Among 11 crystals that contain tin, one is wanted with an effective electron mass of 0.13 mₑ, give or take 0.02 mₑ. The effective electron mass comes from MS2 calculations in VASP, run for one candidate at a time. The structures used here come from an earlier relaxation with r2SCAN.

Earlier calculations already give the minimum direct gap for every candidate, as listed here.

| candidate | minimum direct gap (eV) |
|---|---|
| Mg2GeSnS6 (R3) | 1.71 |
| Cs2Sn2Br3Cl3 (Pmm2) | 0.98 |
| SiGeSn2O8 (I-4) | 2.08 |
| WSnO5 (C2) | 2.63 |
| RbSn2Sb3O12 (R-3) | 2.24 |
| RbSn2As3O12 (R-3) | 3.11 |
| RbSn2P3O12 (R-3) | 4.29 |
| AlAgSnTe4 (I-4) | 1.11 |
| NaLaHfSnO6 (I-4) | 4.46 |
| ZrHfSn2O8 (Pm) | 3.29 |
| Ge3Sn3N8 (R-3m) | 0.72 |

The choice here is guided by earlier results for crystals that contain tin, where a larger minimum direct gap has mostly come with a larger effective electron mass.

1. The first crystal calculated is WSnO5. Its effective electron mass is 1.29 mₑ.
2. To bring the value down, a crystal with a smaller minimum direct gap is needed. Ge3Sn3N8, with a minimum direct gap of 0.72 eV, gives 0.13 mₑ.

The result falls within the tolerance, so this crystal is the answer and no more candidates need checking.